Dependence of the heat capacity at 300 K of NiSi2 (fluorite) on pressure

Calculations with PBEsol in Quantum ESPRESSO are used to identify the pressure that brings the heat capacity at 300 K of NiSi2 (fluorite) to 21.6 J/(K·mol of atoms), within 0.1 J/(K·mol of atoms). Results can be obtained at 0, 4, 8, 12 and 16 GPa, and at no other settings.

At 0 GPa, the first run produces a value of 21.9 J/(K·mol of atoms). The search began at the edge of the range of settings, where the computed value proved too high. All remaining candidates lie on a single side, and among them 4 GPa is examined next, with a result of 21.6 J/(K·mol of atoms). With this result the target of 21.6 J/(K·mol of atoms) is met within the tolerance, and the search is complete.